## Maximum zone-centre phonon frequency without LO shift of SiGe (Pmma) as a function of biaxial strain in the (100) plane

This section determines the biaxial strain in the (100) plane at which the maximum zone-centre phonon frequency without LO shift of SiGe (Pmma) reaches 397.5 cm⁻¹, within 2.0 cm⁻¹. The question is answered by calculations with MACE-MPA-0 in MACE. The set of permitted settings comprises -2.4, -1.2, 0, +1.2 and +2.4 % and nothing beyond these.

The search begins at 0 %, where the result is 412.9 cm⁻¹. As the value is too high and the direction of change is not yet known, a second run at +1.2 % is performed, with a result of 403.6 cm⁻¹. The last two runs, joined by a straight line, indicate the target at roughly +2.0 %. The closest setting that can be used is +2.4 %, where the result is 396.4 cm⁻¹. The target is thereby reached within the tolerance, and the search closes after three runs.